For VPt2Si3 (Pmc2_1), I determine with r2SCAN calculations in VASP the biaxial strain in the (001) plane at which the in-plane stress comes to 8.1 GPa within 0.9 GPa. For this question I was limited to -2.4, -1.2, +1.2 and +2.4 %.

I begin at -2.4 %, where I find -9.9 GPa. At this point my result was too low. It is known that more stretching needs more tensile stress, so the next setting I chose was +1.2 %, and it yielded 4.2 GPa. A linear estimate from the last two points gives about +2.2 %. I therefore run at +2.4 %, the nearest available setting, and get 8.0 GPa. This matches the target of 8.1 GPa within the tolerance, so I stopped the search after three runs.